Selecting from crystals that contain zinc by formation energy

Using PBEsol in VASP, we calculate the formation energy of 11 crystals that contain zinc one at a time until we find one that reaches -3.28 eV/atom within 0.05 eV/atom.

Each candidate's mean nearest-neighbour distance is already available from earlier calculations, and the table below sets these values out.

| candidate | structure | mean nearest-neighbour distance (Å) |
|---|---|---|
| MgZn2CdO4 | Pm | 1.992 |
| Zn5TeSe4 | I-4m2 | 2.467 |
| ZnCd4Se3S2 | Imm2 | 2.482 |
| ZnCd7Te8 | P3m1 | 2.776 |
| ZnCd2O3 | C2/m | 2.169 |
| Mg5ZnTeSe3S2 | Pm | 2.479 |
| Mg3ZnF8 | C2/m | 1.991 |
| Mg3ZnHg2Se6 | P1 | 2.528 |
| Mg5ZnS6 | C2/m | 2.563 |
| ZnAl2Se4 | spinel | 2.477 |
| ZnCd2Hg3Te3S3 | Cm | 2.523 |

Since earlier results for crystals that contain zinc mostly pair a larger mean nearest-neighbour distance with a higher formation energy, we can use the mean nearest-neighbour distance to steer the search among these candidates.

1. The first candidate is MgZn2CdO4, and the calculation gives a formation energy of -1.66 eV/atom.
2. This is too high, so a crystal with a smaller mean nearest-neighbour distance is chosen next: Mg3ZnF8, with a mean nearest-neighbour distance of 1.991 Å. It gives -3.25 eV/atom.

That falls within the tolerance, so the search ends here with this crystal after two runs.